The question is which of 9 crystals of space group Im-3m that contain ruthenium has a maximum atomic spin moment of 0.61 μB, within 0.05 μB. The maximum atomic spin moment is calculated for one candidate at a time with PBEsol in VASP. Listed below is the volume per atom of every candidate, as obtained in earlier calculations.

```
candidate  volume per atom (Å³)
Ni7Ru                    10.902
Ti3Ru5                   14.016
Rh3Ru5                   13.815
Co7Ru                    11.088
Fe7Ru                    11.413
PtRu7                    13.995
Ti4Al3Ru                 15.253
Ni3Ru5                   12.469
CoRu7                    13.410
```

The choice draws on earlier results for crystals of space group Im-3m that contain ruthenium: those with a larger volume per atom mostly show a smaller maximum atomic spin moment.

1. Starting with CoRu7, the calculation gives 1.53 μB.
2. With the result too high, Ti4Al3Ru is chosen for its larger volume per atom of 15.253 Å³. It yields 0.26 μB.
3. This is too low, so a crystal with a smaller volume per atom is next: PtRu7, with 13.995 Å³. It gives 0.62 μB.

With this result, the crystal sought has been found.